Worked exercise: from a list of 14 crystals that contain nitrogen, identify one with a band gap of 3.2 eV, give or take 0.2 eV. The calculations use PBEsol+D3(BJ) in GPAW 26.7.0 and are done one by one. All geometries were taken from earlier relaxations with r2SCAN.

We start from the following table, which gives the known mean atomic mass of each candidate.

| candidate | mean atomic mass (u) |
|---|---|
| AlIn5N6 (P31m) | 57.1 |
| Al5P4N (Imm2) | 27.3 |
| AlBN2 (P3m1) | 16.5 |
| Ga5P4N (Imm2) | 48.7 |
| GaIn3N4 (P3m1) | 58.8 |
| AlIn2SbN2 (P3m1) | 67.7 |
| SrTe2C2N2 (C2/c) | 56.4 |
| In3As2N (Imm2) | 84.7 |
| RbN3 (P4/mmm) | 31.9 |
| Ga4In2Sb3N3 (Cm) | 76.3 |
| GaAlN2 (I-42d) | 31.2 |
| Si3N4 (Fd-3m) | 20.0 |
| Al2Ga4Sb3N3 (Cm) | 61.7 |
| GaAlN2 (P-4m2) | 31.2 |

Among crystals that contain nitrogen, a higher mean atomic mass has mostly gone with a smaller band gap in earlier results, and this guides which candidate to try.

We begin with GaAlN2 (I-42d), and its band gap is found to be 2.9 eV.

That is too low, so we turn to a crystal with a lower mean atomic mass: Al5P4N, whose mean atomic mass is 27.3 u. It gives 0.5 eV.

Contrary to the rule of thumb, Al5P4N takes us further from the target. Clearly the mean atomic mass does not settle the matter alone, and we continue. To bring the value up, we move to AlBN2, whose mean atomic mass of 16.5 u is lower. Its result is 4.1 eV.

The straight line through the last pair of results reaches the target at a mean atomic mass of about 19.2 u. We therefore take Si3N4, whose mean atomic mass is 20.0 u, and find 3.3 eV.

So this is the crystal we were seeking, and no further candidates need be examined.